The aim here is to identify, among 15 point defects in crystals that contain phosphorus, a crystal whose change in volume per atom equals 1.232 % within 0.100 %. Candidates are calculated one after another with r2SCAN in the unnamed plane-wave code. The table below lists the distance to the site's neighbours of each candidate, taken from earlier calculations.

```
candidate	crystal structure	defect	mean distance to neighbours (Å)
Al3CuP2Se2	P-4m2	Sn-doped, cell of 32 atoms	2.57
Ga4In2Sb3P3	Pmm2	Sn-doped, cell of 24 atoms	2.75
Al4GaP5	Imm2	Si-doped, cell of 30 atoms	2.28
CdSiP2	I-42d	Sb-doped, cell of 32 atoms	2.57
Al2In2AsP3	Pmm2	Zn-doped, cell of 32 atoms	2.40
Cu3PSe4	Pmn2_1	Ag-doped, cell of 32 atoms	2.62
Al4As3P	Amm2	Ge-doped, cell of 64 atoms	2.45
Sr2Cu6P5	I4/mmm	10% As	2.51
RuP4	P-1	Tc-doped, cell of 30 atoms	2.37
MoP2	Cmc2_1	Au-doped, cell of 36 atoms	2.61
MgSiP2	I-42d	Ga-doped, cell of 64 atoms	2.35
Zn3P2	P4_2/nmc	Se-doped, cell of 40 atoms	2.47
BeCdGe2P4	I-4	Hg-doped, cell of 40 atoms	2.50
Ga5As4P	Cm	Ge-doped, cell of 50 atoms	2.41
Al4SbAs2P	P-42m	Si-doped, cell of 64 atoms	2.45
```

In earlier results for point defects in crystals that contain phosphorus, the distance to the site's neighbours and the change in volume per atom mostly rise together, those with a larger distance to the site's neighbours having a larger change in volume per atom. This serves as a guide to the choice.

The first calculation, for Se-doped Zn3P2, gives a change in volume per atom of 0.878 %. The result lies below the target. A candidate with a larger distance to the site's neighbours is therefore selected, namely Sr2Cu6P5 with 10% As, at 2.51 Å, and its calculation yields 1.278 %. This crystal thus satisfies the criterion, and the search ends here.